Finding the pressure that gives Nb2S5 (I4/mmm) a chosen volume per atom

The aim of this experiment is to find the pressure at which Nb2S5 (I4/mmm) has a volume per atom of 32.11 Å³, with a tolerance of 0.40 Å³. The runs use PET-OMAD-S in UPET 0.3.1. We can perform runs at 0, 2, 4 and 6 GPa, but at no other settings.

At 6 GPa, the starting point, the calculation gives 25.11 Å³.

So far the result is too low. It is known that pressure lowers the volume per atom. The search therefore continues with 4 GPa, and the calculation returns 30.46 Å³.

The last step went the right way but not far enough, so the next run is at 2 GPa, further on. It gives 32.35 Å³.

This value satisfies the tolerance, so the protocol stops at this point.